Volume per atom of Sn4Se3S5 (P3m1) as a function of biaxial strain in the (0001) plane

The aim is to find the biaxial strain in the (0001) plane at which the volume per atom of Sn4Se3S5 (P3m1) reaches 24.25 Å³, within 0.04 Å³. Calculations with PBE+D3(BJ) in CP2K are used to answer this. Runs can be carried out at 0, +0.8, +1.6 and +2.4 %, and at no other settings.

The first run, at +2.4 %, gives 24.37 Å³. Given that stretching a crystal usually gives it more volume, and that the present value is too high, the setting +1.6 % follows. Its result is 24.19 Å³. The target 24.25 Å³ falls between the results for +1.6 % and +2.4 %, which are adjacent settings. Both miss the tolerance. Closest: +1.6 %, at 24.19 Å³. A straight line between the two results crosses the target near +1.87 %.